## Crystals of three elements: picking a crystal with the desired maximum zone-centre phonon frequency without LO shift

The question is which of these 12 crystals of three elements has a maximum zone-centre phonon frequency without LO shift of 529.2 cm⁻¹, within 20.0 cm⁻¹. The maximum zone-centre phonon frequency without LO shift is calculated with MACE-MPA-0+D3(BJ) in MACE, one candidate at a time.

The table lists the volume per atom for each candidate, as obtained in earlier calculations.

```
candidate              volume per atom (Å³)
Hf3Ge3N8 (Imm2)                       11.62
Sr2SiO4 (I4/mmm)                      12.07
ZnSn3O4 (I4mm)                        17.85
In2Se2S (P3m1)                        24.89
Ca3SnO (Pm-3m)                        22.24
In4Se3S (Pm)                          29.42
Ga2AsP (P3m1)                         21.62
TiNiSi (half-Heusler)                 13.90
ZnSn5O6 (Cm)                          18.06
YGaN2 (I4_1/amd)                      12.32
NaBiO3 (R3c)                          13.42
Zr2Hf3Se10 (P-3m1)                    24.15
```

For crystals of three elements, earlier results link a larger volume per atom to a lower maximum zone-centre phonon frequency without LO shift in most cases. This is used to pick the next candidate. I started with Hf3Ge3N8 and got a maximum zone-centre phonon frequency without LO shift of 776.7 cm⁻¹. That is too high, so the next pick has a larger volume per atom: ZnSn5O6, with 18.06 Å³. It gives 528.2 cm⁻¹. The value is acceptably close to 529.2 cm⁻¹, which makes this crystal the answer.